Finding the biaxial strain in the (010) plane that gives Mg2CdHgTe4 (Cm) a target mean nearest-neighbour distance

Runs with PBE in VASP 6.6.1 are to find the biaxial strain in the (010) plane at which the mean nearest-neighbour distance of Mg2CdHgTe4 (Cm) is 2.842 Å, within 0.002 Å. Runs are possible only at -1, 0, +1 and +2 %.

Start at 0 %, giving 2.830 Å.

The value is too low. Since stretching a crystal usually moves its atoms apart, the next setting is +1 %, which gives 2.841 Å.

This is within tolerance, and the search ends after two runs.